# Search over share of Mn replaced by Fe for a prescribed mean nearest-neighbour distance in MnCoP (Pnma)

The aim is to find the share of Mn replaced by Fe at which the mean nearest-neighbour distance of MnCoP (Pnma) equals 2.2179 Å to within 0.0030 Å. Calculations were performed with SevenNet-l3i5 in SevenNet. Calculations are available only at 0, 25, 50, 75 and 100 %.

Starting at 0 %, the calculation gives 2.2553 Å. A value that is too high at the very end of the range leaves only the settings on one side to be tried, and the search accordingly moved to 50 %, where the result was 2.2190 Å. The result agrees with the target of 2.2179 Å within the tolerance, so no further runs were made.